Searching crystals of space group P4mm for a target formation energy

Which of 9 crystals of space group P4mm has a formation energy of -0.4902 eV/atom, within 0.1000 eV/atom? The formation energy is calculated with PBEsol in VASP 6.6.1, one candidate at a time.

The following table gives the known mean atomic mass of every candidate.

| candidate | mean atomic mass (u) |
|---|---|
| TiVMnCu | 54 |
| Fe2Pd3Pt3 | 127 |
| TiVCu3Pb3 | 114 |
| Sr2TiPbO6 | 53 |
| Ti2CuAg | 67 |
| Al3NiCuRu | 51 |
| CoNi4Pd2Pt | 88 |
| CaTi3Pb2O9 | 49 |
| PdRu5Si5Ge | 69 |

For crystals of space group P4mm, previous results suggest a simple guide: where the mean atomic mass is higher, the formation energy is mostly higher as well. The candidates are picked with this in mind.

The first candidate is Fe2Pd3Pt3, with a formation energy of -0.1294 eV/atom. The value is too high. A lower mean atomic mass should help, so TiVCu3Pb3 (114 u) is next. Its result is 0.3047 eV/atom. The result for TiVCu3Pb3 moved away from the target, against the rule of thumb, so the mean atomic mass is not all that counts. The search continues. Since the result lies above the target, we turn to a crystal with a lower mean atomic mass. This is PdRu5Si5Ge, at 69 u, and it gives -0.4420 eV/atom. That is within the tolerance of the target, and this crystal is the one we wanted.